This section determines the biaxial strain in the (001) plane at which CrMo2N3 (Cmc2_1) has a mean nearest-neighbour distance of 2.0979 Å, within 0.0020 Å, using PBEsol in the unnamed plane-wave code. Calculations can only be run at -1.2, 0, +1.2 and +2.4 %.

A first run at 0 % results in 2.0738 Å.

It is known that stretching a crystal usually moves its atoms apart. As the current value is too low, the next setting is +2.4 %, and it gives 2.0992 Å.

With this, the search is complete after two runs.